Finding a target band gap among crystals with the antifluorite structure

Among 12 crystals with the antifluorite structure, I looked for one with a band gap of 2.1 eV to within 0.1 eV, running LDA in FLEUR MaX-R8.1 on one candidate after the other. These runs start from structures that had already been relaxed with PBEsol.

The following list gives the mean atomic mass of each candidate, known in advance.

```
candidate,mean atomic mass (u)
Ti2Ni,51.48
Ni2Si,48.49
Li2O,9.96
Rb2S,67.67
Ca2Pb,95.79
Rb2Se,83.30
Ge2Sn,87.99
Rb2O,62.31
Li2Te,47.16
K2S,36.75
Li2S,15.31
Al2Cu,39.17
```

The choice follows a trend seen in earlier results for crystals with the antifluorite structure: those with a higher mean atomic mass mostly have a smaller band gap. Starting with Al2Cu, the calculated band gap is 0.0 eV. Too low. The next candidate is Li2O, whose mean atomic mass is lower at 9.96 u, and it gives 4.8 eV. The last result lies above the target. Going to a higher mean atomic mass, the choice is K2S with 36.75 u, giving 2.2 eV. With this result inside the tolerance, the search is complete after three runs.